## Sifting through crystals of space group P3m1 in pursuit of a given effective electron mass

Among 11 crystals of space group P3m1, is there one whose effective electron mass comes to 0.57 mₑ, within 0.01 mₑ? The effective electron mass of each candidate is worked out in turn, using PBE in CP2K. Before any of these values were calculated, the structures were relaxed using PBE+D3(BJ). The band gap of every candidate is known from earlier calculations and is listed here.

| candidate | band gap (eV) |
|---|---|
| MoSnTeO8 | 1.567 |
| Sn5SeS9 | 0.716 |
| W4Se7S | 0.738 |
| ZrHf3Se4S4 | 0.524 |
| W3MoSeS7 | 0.695 |
| W4TeSe7 | 0.681 |
| ScAlO3 | 3.582 |
| Hf5SeS9 | 0.430 |
| LuAlO3 | 2.716 |
| SnTeSeO8 | 1.018 |
| YAlO3 | 2.843 |

Earlier results for crystals of space group P3m1 show that those with a larger band gap mostly have a smaller effective electron mass, which helps to guide the choice. First up is MoSnTeO8: its effective electron mass comes out at 0.49 mₑ. The last result is too low. Going to a smaller band gap means ZrHf3Se4S4, with 0.524 eV, and its result is 0.50 mₑ. To bring the value up, the next choice has a smaller band gap: Hf5SeS9, at 0.430 eV, giving 0.57 mₑ. This is the crystal being sought, so the search ends here.